# Search for the thickness of a film with (10-10) faces at which TaNbC2 (P-3m1) reaches a set mean nearest-neighbour distance

At which thickness of a film with (10-10) faces does the mean nearest-neighbour distance of TaNbC2 (P-3m1) come to 2.2204 Å, within 0.0010 Å? I settle this with SevenNet-0 calculations in SevenNet. The set of settings I can compute is fixed to 8.1, 10.8, 13.5 and 16.2 Å, and no other setting can be checked.

Run 1 is at 13.5 Å. It gives 2.2303 Å. The result exceeds the target. To see which way to move, I make a second run at 16.2 Å, which gives 2.2362 Å. I reverse the direction and run at 8.1 Å. It yields 2.2079 Å. The target lies between the results at 8.1 Å and 13.5 Å, so I run at 10.8 Å, which lies between them. It gives 2.2206 Å. That meets the target of 2.2204 Å within the tolerance, and the search ends after four runs.